Which of 8 films that contain fluorine has an electron affinity of 1.0 eV, within 0.2 eV? I calculate the electron affinity with r2SCAN in GPAW, one candidate at a time. The geometries come from a prior relaxation carried out with PBEsol. Earlier calculations provide the band gap for all candidates, as follows.

\begin{tabular}{lrrr}
\hline
candidate & crystal structure & film & band gap (eV) \\
\hline
K2NaF3(110) & – & 11 Å, Na at the surface & 5.49 \\
Li2HfF6(10-10) & P-31m & 8.6 Å & 8.42 \\
Cs2PdF6(110) & Fm-3m & 12.6 Å & 2.56 \\
Si4F(111) & – & 13 Å, H-capped, F at the surface & 1.02 \\
Sn2IF3(110) & Cmcm & 8.1 Å & 3.14 \\
ZnCdF4(010) & Cmmm & 14.0 Å & 3.30 \\
K2AgF3(110) & – & 11 Å, Ag at the surface & 2.47 \\
PbF2(111) & fluorite & 3.4 Å & 3.89 \\
\hline
\end{tabular}

In earlier results for films that contain fluorine, the electron affinity mostly went down when the band gap went up. This guides the search.

For Si4F(111), the first candidate, the electron affinity comes out as 5.7 eV. That is too high, so I take a crystal with a larger band gap next: K2NaF3(110), whose band gap is 5.49 eV. It gives 1.1 eV. This crystal meets the target, and I end the search.